Determination of the biaxial strain in the (11-20) plane at which Mg2SeS (R-3m) attains a given maximum zone-centre phonon frequency without LO shift

At what biaxial strain in the (11-20) plane does the maximum zone-centre phonon frequency without LO shift of Mg2SeS (R-3m) come to 333 cm⁻¹? A result within 1 cm⁻¹ is accepted, and each run is made with PET-OMat-S in UPET 0.3.1. Calculations can be carried out at the following settings only: -2.4, -1.2, 0, +1.2 and +2.4 %.

The first run, at 0 %, gives 337 cm⁻¹. A value above the target is obtained, and a second point is needed to see the trend. At +2.4 %, the result is 329 cm⁻¹. From a linear estimate based on the last two results, the target should be reached near +1.2 %. The run is therefore made at +1.2 %, the closest setting available, and 333 cm⁻¹ is obtained. Since this lies within the tolerance, no further run is needed.